We search for the biaxial strain in the (001) plane that brings the band gap of AlB3As4 (P-43m) to 0.62 eV. The tolerance is 0.04 eV. All runs use rSCAN in VASP. The geometries used here were relaxed with PBEsol first. The runs are limited to -4.5, -3, -1.5 and 0 %.

First run: at -3 %, the value is 0.73 eV.

Too high so far. To find the direction, we try -4.5 %. The result is 0.52 eV. Neither -4.5 % nor -3 % gives a result within the tolerance. Their results lie on either side of 0.62 eV. Of the two, -4.5 % comes closer, with 0.52 eV. A straight line through both results meets the target at about -3.8 %.